We sought the strain along [001] under uniaxial stress at which the volume per atom of Zr3CN2 (Immm) reaches 12.473 Å³ to within 0.007 Å³, using CHGNet 0.3.0 calculations in the chgnet package. Runs are available at -2, -1, 0, +1 and +2 % and at no other settings.

An initial calculation at 0 % returned 12.547 Å³. The current result was too high, and given that stretching a crystal usually gives it more volume, the appropriate next setting was −2 %. This run returned 12.471 Å³. With this value inside the tolerance, the search was concluded. An interpolation between the runs indicates that 12.473 Å³ itself would be obtained at roughly −1.95 %.